### Tuning the melting point of AlNi (CsCl type) by pressure

We searched for the pressure that brought the melting point of AlNi (CsCl type) to 2083.2 K, to within 20.0 K, using r2SCAN calculations in VASP 6.6.1. A machine-learned potential gave a first melting point, which was then corrected to r2SCAN. Only a fixed set of settings was available for the simulations: 0, 2.5, 5 and 10 GPa.

The search began at 10 GPa, which gave 2443.3 K. An extreme setting opened the search and produced a value above the target. The next step therefore went the only way left, to 2.5 GPa, where the result was 2158.5 K. Fitting a straight line to the last two runs gave an estimate of about 0.5 GPa. The closest available setting was 0 GPa, and it yielded 2088.6 K. This matched 2083.2 K closely enough, and the search was complete.